The aim is to find, among 9 crystals that contain indium, one with a maximum zone-centre phonon frequency without LO shift of 295.83 cm⁻¹ ± 10.00 cm⁻¹. Candidates are calculated one by one with MACE-MPA-0+D3(BJ) in MACE.

The table below gives the known mean atomic mass for each candidate.

| candidate | mean atomic mass (u) |
|---|---|
| LiInSe2 (P-4m2) | 70 |
| In5SbAs2P2 (I-4m2) | 91 |
| ScInO3 (R-3) | 42 |
| In4SbAsP2 (P-42m) | 90 |
| InCuI2Br2 (P2/m) | 99 |
| AlInAg2O4 (P-6m2) | 53 |
| AlGa2In3Sb6 (Cm) | 103 |
| Ga5InAs3P3 (Pm) | 65 |
| In2GeSnO7 (Cm) | 48 |

Earlier results for crystals that contain indium show that those with a higher mean atomic mass mostly have a lower maximum zone-centre phonon frequency without LO shift. This guides the choice.

A first calculation on In2GeSnO7 gives 855.71 cm⁻¹.

This is too high. A crystal with a higher mean atomic mass is next: AlGa2In3Sb6, with 103 u. It gives 302.21 cm⁻¹.

This meets the target of 295.83 cm⁻¹. The search ends here.